## Selecting a crystal by its maximum zone-centre phonon frequency without LO shift from among crystals of three elements

We search 12 crystals of three elements for one whose maximum zone-centre phonon frequency without LO shift equals 307 cm⁻¹ within 20 cm⁻¹. Each candidate requires a calculation with PBE, carried out in the unnamed plane-wave code. The following table gives the bulk modulus of the candidates, as obtained in earlier calculations.

| candidate | structure | bulk modulus (GPa) |
|---|---|---|
| WSiAs | P4/nmm | 167.02 |
| Ti2CdPb | Pmmm | 88.56 |
| SiSnC2 | P6_3mc | 158.38 |
| Ni3PdSi4 | P2_1/m | 161.21 |
| InCuO2 | P6_3/mmc | 119.94 |
| TiAl2Pt | Heusler | 140.75 |
| SrAg2Hg | Cmcm | 44.34 |
| YInO3 | R32 | 143.29 |
| HfNbC2 | P4/mmm | 266.73 |
| YAlO3 | R32 | 171.10 |
| TiNiGe2 | Pmn2_1 | 108.05 |
| HfW3O8 | P2/m | 246.71 |

Earlier results for crystals of three elements show that those with a higher bulk modulus mostly have a higher maximum zone-centre phonon frequency without LO shift. This guides the choice of the next candidate.

1. The search opens with InCuO2. Its maximum zone-centre phonon frequency without LO shift is 676 cm⁻¹.
2. This is too high, so a crystal with a lower bulk modulus is chosen next: SrAg2Hg, with a bulk modulus of 44.34 GPa. It gives 130 cm⁻¹.
3. From the last two results, a linear estimate places the target near a bulk modulus of 68.85 GPa. Ti2CdPb, with 88.56 GPa, is the nearest candidate left and gives 215 cm⁻¹.
4. Since the value lies below the target, TiNiGe2 follows, with its higher bulk modulus of 108.05 GPa. It yields 302 cm⁻¹.

After four runs, TiNiGe2 is found to have 302 cm⁻¹, which meets the target of 307 cm⁻¹.